**Locating the biaxial strain in the (110) plane that yields the required in-plane stress in BP (zinc blende)**

The in-plane stress of BP (zinc blende) is calculated at several values of biaxial strain in the (110) plane with GFN1-xTB in tblite, until it reaches 4.6 GPa to within 1.0 GPa. The settings open to calculation are limited to -2.4, -1.2, +1.2 and +2.4 %.

The search begins at +2.4 %, which gives 8.8 GPa.

At this stage the result is too high. It is known that more stretching needs more tensile stress, so the search moved to +1.2 %, which gave 4.6 GPa.

This lies within the tolerance, so the search ends here.